Screening crystals of two elements for a given transverse speed of sound

Among 12 crystals of two elements, one is sought whose transverse speed of sound equals 1.750 km/s to within 0.100 km/s. Calculations with PBE+D3 in GPAW 26.7.0 are made for a single candidate at a time. Each candidate's mean atomic mass is known beforehand and is given in the table below.

| candidate | structure | mean atomic mass (u) |
|---|---|---|
| SrO | rock salt | 51.81 |
| SiC | zinc blende | 20.05 |
| LiHg | CsCl type | 103.77 |
| CaHg | CsCl type | 120.33 |
| GaAs | zinc blende | 72.32 |
| Mg2Sn | antifluorite | 55.77 |
| CuBr | zinc blende | 71.72 |
| AlSb | wurtzite | 74.37 |
| GaP | zinc blende | 50.35 |
| InS | rock salt | 73.44 |
| Mg2Si | antifluorite | 25.56 |
| GaSb | wurtzite | 95.74 |

Previous results show a tendency, within crystals of two elements, for a higher mean atomic mass to go with a lower transverse speed of sound. This informs the order in which candidates are examined. First to be calculated is Mg2Si, with a transverse speed of sound of 4.830 km/s. Since the result is above the target, InS is chosen next for its higher mean atomic mass of 73.44 u. Its result is 1.675 km/s. With this the search is complete after two runs: this is the crystal required.